Goal: the pressure at which ZrHfO4 (Cmmm) has a lattice parameter c of 3.2007 Å, within 0.0020 Å. Calculations with PBEsol in Quantum ESPRESSO 7.5. The settings are limited to 0, 4, 8 and 12 GPa.

Beginning at 0 GPa: 3.2264 Å. The value is too high. Since pressure usually shortens the lattice parameters, the next setting is 4 GPa, which gives 3.2151 Å. The last two points, joined by a straight line, give about 9.1 GPa. Closest available is 8 GPa, giving 3.2048 Å. Not yet there, so further on to 12 GPa: 3.1950 Å. No setting meets the target. The target of 3.2007 Å lies between the results for 8 GPa and 12 GPa, but neither is within tolerance. Closest is 8 GPa, with 3.2048 Å. A straight line between the two results reaches the target at about 9.7 GPa.